The aim was to find which of 9 crystals that contain indium has a minimum direct gap of 1.207 eV to within 0.060 eV. Candidates were calculated one after another with VASP at the revTPSS level. Prior to these calculations, all structures were relaxed at the r2SCAN level.

For each candidate, the mean atomic mass is already known and is given in the table below.

\begin{tabular}{lrr}
\hline
candidate & structure & mean atomic mass (u) \\
\hline
ScAl2InN4 & P3m1 & 33.72 \\
Sc5AlInN7 & Cm & 33.19 \\
AlIn2SbAs2 & I-4m2 & 88.04 \\
ScGa2InO6 & P-3m1 & 39.52 \\
Zr2InAgO6 & I-42m & 50.11 \\
Zn2AlIn3O8 & R-3m & 45.01 \\
Al2In4SbP5 & Cm & 65.82 \\
ScZnInO4 & R3m & 41.31 \\
In2O3 & Ia-3 & 55.53 \\
\hline
\end{tabular}

For crystals that contain indium, earlier results indicate that the minimum direct gap is mostly smaller when the mean atomic mass is higher. This relation was applied in selecting the candidates.

A value of 1.597 eV was obtained for the first candidate, ScAl2InN4. A crystal with a higher mean atomic mass was required, since the result was too high. For ScZnInO4, with 41.31 u, the calculation yielded 1.837 eV. Contrary to expectation, the value obtained for ScZnInO4 lies further from the target, showing that the mean atomic mass alone does not govern the outcome. The search was continued. Since the value exceeded the target, In2O3, with a higher mean atomic mass of 55.53 u, was calculated next, yielding 1.096 eV. According to a linear estimate, the target corresponded to a mean atomic mass of about 53.40 u. The next candidate was Zr2InAgO6 (50.11 u), which gave 1.195 eV. With this value, the crystal sought was found, and no further candidates were examined.